CrN (rock salt): the strain along [111] under uniaxial stress required for a prescribed maximum atomic spin moment

The aim was to find the strain along [111] under uniaxial stress that brings the maximum atomic spin moment of CrN (rock salt) to 2.44 μB, within a tolerance of 0.01 μB, on the basis of PBE calculations carried out in VASP 6.6.1. Runs can be carried out only at -3, -2, -1 and 0 %, with no intermediate settings.

We began at 0 %, which yields 2.46 μB. With the first run placed at one end of the range of settings and its result too high, all remaining candidates lie on a single side. Among them, -1 % comes next, and it gives 2.44 μB. This value is within the tolerance, so the search ends after two runs.